Which of 15 crystals of four elements has a band gap of 2.779 eV, within 0.100 eV? Candidates are calculated one at a time with PBE in CP2K. The crystal structures had been relaxed beforehand with a different method, r2SCAN. The mean atomic mass is available for all candidates and appears in the following table.

| candidate | structure | mean atomic mass (u) |
|---|---|---|
| Mg2SiSnN4 | C2 | 31.43 |
| Cd3SnTe2Se2 | Pmmm | 108.64 |
| Sr2NbAlO6 | P4/mmm | 39.11 |
| La2YAl3O9 | P-3m1 | 39.44 |
| Sr2SnPbO6 | Fm-3m | 59.71 |
| Si5Ge5SnC | Pm | 52.86 |
| K3NaSe2O6 | P-3 | 32.85 |
| Zr2HfNb2N5 | R3m | 61.68 |
| Mg6TeSeO12 | R-3 | 27.22 |
| V2Mo8Si3Ge3 | C2 | 73.23 |
| Sr3HfTi2O9 | P4/mmm | 45.41 |
| TaPb2BiO6 | C2/m | 90.03 |
| MgGe2TeO6 | Fm-3m | 39.32 |
| ScGa2InO6 | R3 | 39.52 |
| AlAgSeS | R3m | 61.47 |

Earlier results for crystals of four elements show that those with a higher mean atomic mass mostly have a smaller band gap. This guides the choice among the candidates.

1. Starting with Sr3HfTi2O9, the result is 1.786 eV.
2. Since the value is too low, Mg2SiSnN4 is taken next for its lower mean atomic mass of 31.43 u. The result is 2.383 eV.
3. The result is below the target. A lower mean atomic mass is chosen next: Mg6TeSeO12, with 27.22 u, which gives 2.769 eV.

The result agrees with the target of 2.779 eV within the tolerance. This crystal is the one looked for.